At which share of Ni replaced by Ir does the lattice parameter a of NiSi2 (fluorite) reach 5.746 Å, within 0.010 Å? I answered this with optPBE-vdW calculations in VASP 6.6.1. The only settings available for runs are 0, 25, 50, 75 and 100 %.

Starting at 25 %, I get 5.537 Å. Too low so far. With only one point the direction is unclear, so the second run is at 75 %, giving 5.679 Å.

The linear estimate from the last two points is about 99 %. I ran the closest available setting, 100 %, and got 5.752 Å. This meets the target of 5.746 Å within the tolerance, and I stopped after three runs.